The task is to find, among 11 crystals of three elements, one whose minimum direct gap is 5.548 eV within 0.100 eV. Calculations use PBE0@PBE in GPAW 26.7.0, one crystal at a time. The geometries come from an earlier relaxation with PBEsol.

Each candidate's mean atomic mass is known beforehand, as listed below.

```
candidate         structure  mean atomic mass (u)
SrZrO3     cubic perovskite                  45.4
TlSbI4                 Cmmm                 139.0
Rb4HgP2                R-3m                  86.3
ZrHfS4                   Pc                  66.3
Hf5SiN8                 I-4                  73.8
MgSnO3     cubic perovskite                  38.2
MgGeO3                 C2/m                  29.0
LiBiO3                  R-3                  52.8
CdTeO4               Pmn2_1                  50.7
SrMgO2                 Pnma                  36.0
TaBiO4                 Cmmm                  75.7
```

The choice is guided by earlier results for crystals of three elements: where the mean atomic mass is higher, the minimum direct gap is mostly smaller.

1. First: LiBiO3, with a minimum direct gap of 3.437 eV.
2. Too low. Next comes SrMgO2, with a lower mean atomic mass of 36.0 u, giving 5.514 eV.

That matches the target of 5.548 eV, so this is the crystal sought. The search ends after two runs.